### How to pick, from crystals that contain lanthanum, a crystal with a chosen density of states near the Fermi level

Which of 10 crystals that contain lanthanum has a density of states near the Fermi level of 2.6 states/eV per atom, within 0.1 states/eV per atom? We calculate the density of states near the Fermi level with MS2 in VASP, one candidate at a time. The following table collects the volume per atom of each candidate from earlier calculations.

```
candidate	volume per atom (Å³)
LaHg2 (P6/mmm)	25.65
LaB6 (Pm-3m)	10.10
LaS (rock salt)	25.06
LaTe (rock salt)	33.19
LaZn (CsCl type)	25.42
LaH2 (fluorite)	14.88
Ca2La (cubic Laves)	43.50
LaSe (rock salt)	27.87
LaMg2 (cubic Laves)	27.70
La3AlB (Pm-3m)	29.27
```

When we look at earlier results for crystals that contain lanthanum, a larger volume per atom tends to go with a higher density of states near the Fermi level. That gives us a sensible way to choose. First up is LaH2, for which we obtain 0.3 states/eV per atom. The result is below the target. Following the rule of thumb, we move to a larger volume per atom and choose Ca2La (43.50 Å³), which gives 2.6 states/eV per atom. After two runs, we have our answer: Ca2La, with 2.6 states/eV per atom, meets the target of 2.6 states/eV per atom.